Searching crystals of two elements for a target transverse speed of sound

Question: which of 10 crystals of two elements reaches a transverse speed of sound of 2.319 km/s, within 0.070 km/s? Candidates are taken one by one and calculated with PBE in SIESTA 5.4.2.

Here are the mean nearest-neighbour distances of all candidates, taken from earlier calculations.

```json
[
  {"candidate": "SnTe (rock salt)", "mean nearest-neighbour distance (Å)": 3.214},
  {"candidate": "ZrRu (CsCl type)", "mean nearest-neighbour distance (Å)": 2.836},
  {"candidate": "Ni2Cu3 (C2/m)", "mean nearest-neighbour distance (Å)": 2.492},
  {"candidate": "Hf3N4 (Fd-3m)", "mean nearest-neighbour distance (Å)": 2.122},
  {"candidate": "NiAg3 (Cu3Au type)", "mean nearest-neighbour distance (Å)": 2.836},
  {"candidate": "Mg3P2 (P-3m1)", "mean nearest-neighbour distance (Å)": 2.611},
  {"candidate": "Ta3Sb (Pm-3n)", "mean nearest-neighbour distance (Å)": 2.735},
  {"candidate": "Ca3P4 (Fdd2)", "mean nearest-neighbour distance (Å)": 2.540},
  {"candidate": "CsF (rock salt)", "mean nearest-neighbour distance (Å)": 3.033},
  {"candidate": "Si3Ge (P-4m2)", "mean nearest-neighbour distance (Å)": 2.401}
]
```

In previous results for crystals of two elements, the transverse speed of sound is mostly lower when the mean nearest-neighbour distance is larger. That trend guides which candidate to try.

1. First calculated: Ni2Cu3, giving 2.617 km/s.
2. Above the target. Next is Mg3P2, with a mean nearest-neighbour distance of 2.611 Å, which is larger. The calculation gives 3.556 km/s.
3. The result for Mg3P2 moved away from the target, against the rule of thumb. So mean nearest-neighbour distance alone does not settle it, and the search goes on. Since the value lies above the target, we take CsF, whose mean nearest-neighbour distance is larger at 3.033 Å. Its result is 1.606 km/s.
4. Below the target. Next is Ta3Sb, with a mean nearest-neighbour distance of 2.735 Å, which is smaller. The calculation gives 2.333 km/s.

The result is within the tolerance. This is the crystal we were searching for.